## Search for the pressure that yields a specified volume per atom in HfSiO4 (P-42_1m)

Runs at different values of the pressure were performed with r2SCAN in GPAW in order to bring the volume per atom of HfSiO4 (P-42_1m) to 9.813 Å³, within 0.040 Å³. Runs are possible at 0, 2.5, 5 and 10 GPa only, and no other settings were considered.

The first calculation, at 0 GPa, gives 10.119 Å³. The last value was found to be too high. This points to the side of 5 GPa, because pressure lowers the volume per atom, and a value of 9.923 Å³ was obtained with that setting. The straight line through the two latest values crosses the target at roughly 7.8 GPa. Accordingly, 10 GPa is chosen as the nearest available setting, and 9.747 Å³ is obtained. No setting was found within the tolerance. The target, 9.813 Å³, falls between the values for the neighbouring settings 5 GPa and 10 GPa, of which 10 GPa comes closest with 9.747 Å³. A straight line between them gives the target at approximately 8.1 GPa.

The calculations discussed in this section are collected below, listed in the order in which they were made.

```json
[
  {"pressure (GPa)": 0, "volume per atom (Å³)": 10.119},
  {"pressure (GPa)": 5, "volume per atom (Å³)": 9.923},
  {"pressure (GPa)": 10, "volume per atom (Å³)": 9.747}
]
```